This entry documents a search among 12 crystals of space group P1 for a band gap of 2.94 eV (tolerance 0.20 eV), evaluating candidates individually with r2SCAN in the unnamed code.

Each candidate's mean nearest-neighbour distance has already been calculated. The values are given in the table below.

| candidate | mean nearest-neighbour distance (Å) |
|---|---|
| ZnCu2GeTeSe3 | 2.430 |
| AlAgSiTe3Se | 2.479 |
| Y2Al2GaInN6 | 1.982 |
| Zn4SiGe3N8 | 1.853 |
| Y5In3O12 | 2.181 |
| Cd2SiGeAs3P | 2.389 |
| ScInSiGeO7 | 1.750 |
| Zr3WO8 | 2.053 |
| Al2Ga2SiGeO10 | 1.748 |
| AlGaIn2Se4S2 | 2.489 |
| MgZnSn6O8 | 2.090 |
| ScGa2InO6 | 1.926 |

In earlier results for crystals of space group P1, the band gap was mostly smaller when the mean nearest-neighbour distance was larger. This tendency is used to select among the candidates.

The first calculation, for ScInSiGeO7, yields 4.03 eV. The value is above the target. Next comes a crystal with a larger mean nearest-neighbour distance: ScGa2InO6, at 1.926 Å. Its result is 2.85 eV. As the result falls within the tolerance, this crystal is the one the search was for.